### Computational search for a given band gap in crystals that contain tin

The band gap of 9 crystals that contain tin is computed candidate by candidate at the PBE0@PBE level in GPAW 26.7.0 until a value of 5.452 eV within 0.100 eV is obtained. Structural relaxation was performed separately, using r2SCAN, before the properties were computed.

The mean atomic mass of each candidate, known beforehand, is listed below.

| candidate | mean atomic mass (u) |
|---|---|
| ZrSnPb2O6 (P4/mmm) | 72.03 |
| Si4GeSnO12 (C2) | 27.54 |
| WSnO5 (Cm) | 54.65 |
| KLaSn2O6 (P4/mmm) | 51.14 |
| ZrSnO4 (Pmma) | 45.66 |
| Cs2GeSnCl6 (Pm) | 66.99 |
| GeSnN2 (Ima2) | 54.84 |
| SnC (P3m1) | 65.36 |
| CsSnI2Br (Imma) | 117.06 |

The choice of candidates is guided by earlier results for crystals that contain tin, in which those with a higher mean atomic mass mostly show a smaller band gap. The search begins with SnC, for which a band gap of 2.173 eV is calculated. A lower mean atomic mass is sought next because the value is too low, and Si4GeSnO12, with a mean atomic mass of 27.54 u, gives 6.552 eV. The target is estimated at a mean atomic mass of about 37.04 u by a straight line through the last two points, and ZrSnO4, with 45.66 u, is the closest remaining choice. It gives 5.415 eV. The target of 5.452 eV is thus met by this crystal, and no further candidates were examined.